Target: mean nearest-neighbour distance of 2.3327 Å, within 0.0500 Å, among 9 crystals that contain silver. Method r2SCAN+D3(BJ), program unnamed, one candidate per run. The candidates are listed with their known mean atomic masses:

```
candidate	structure	mean atomic mass (u)
AgCl	zinc blende	72
AgNO2	Imm2	38
GaAgSeS	P-6m2	72
Ca3Ag3As2P	P-6	69
Mg2AlAgS4	I-42m	39
LaAg2	P6/mmm	118
AgCNO	Cmcm	37
Ti2CuAg	P4mm	67
Cu2AgPt	I4/mmm	108
```

For crystals that contain silver, a higher mean atomic mass has mostly been found together with a larger mean nearest-neighbour distance in earlier results. The next candidate was selected on this basis. First run, Ca3Ag3As2P: mean nearest-neighbour distance 2.7684 Å. Above target, hence a candidate with a lower mean atomic mass: AgNO2 (mean atomic mass 38 u) gives 1.5026 Å. Linear estimate: mean atomic mass about 58 u. The closest remaining candidate is Ti2CuAg, at 67 u. Result: 2.6612 Å. Too high. Next is Mg2AlAgS4, whose mean atomic mass is lower (39 u). Result: 2.3343 Å. This matches the target within the tolerance, and the search ends with this crystal.